### Locating a crystal of required band gap among crystals of three elements

The task is to find, among 15 crystals of three elements, one with a band gap of 5.43 eV ± 0.10 eV. The candidates are calculated one after another with mBJ in VASP. Structural relaxation preceded the calculations and was done with HSE06.

The mean atomic mass of each candidate is already known and listed below.

```
candidate,mean atomic mass (u)
ZrSiO4 (F-43m),31
K2MoO4 (spinel),34
Mg6SeS5 (P-62m),32
Mg5TeSe4 (I4/m),57
Ga2GeS (I-42d),61
CaSn2O5 (C2/c),45
BaSnO3 (cubic perovskite),61
Mg3ZnSe4 (P-43m),57
SrSnO3 (Imma),51
ZnSiN2 (Pna2_1),30
SrWO4 (I4_1/a),56
Sn2Bi2O7 (Fd-3m),70
NbTlO4 (P2/c),60
CaGe2O5 (C2/c),33
LaAgO2 (R-3m),70
```

For crystals of three elements, earlier results suggest that a higher mean atomic mass usually comes with a smaller band gap, so the choice follows that trend. For NbTlO4, chosen first, the result is 3.27 eV. This is too low, so a crystal with a lower mean atomic mass is taken next: K2MoO4, with 34 u. It gives 5.40 eV. The search ends here after two runs: this crystal meets the target.